This section reports on a search for the thickness of a film with (11-20) faces at which ZrTiN2 (R-3m) attains a surface energy of 2.465 J/m², with a tolerance of 0.009 J/m². All runs use PBE in Quantum ESPRESSO 7.5. The runs are restricted to 4.7, 6.3, 7.8 and 9.4 Å, and no other settings are available.

The initial run was made at 6.3 Å and produced 2.564 J/m². To determine the direction of change, given that the value is too high, a second run was made at 7.8 Å. It produced 2.558 J/m². As the last step did not go far enough, though in the right direction, the next setting was 9.4 Å. It produced 2.466 J/m². The search is therefore complete, having required three runs in total.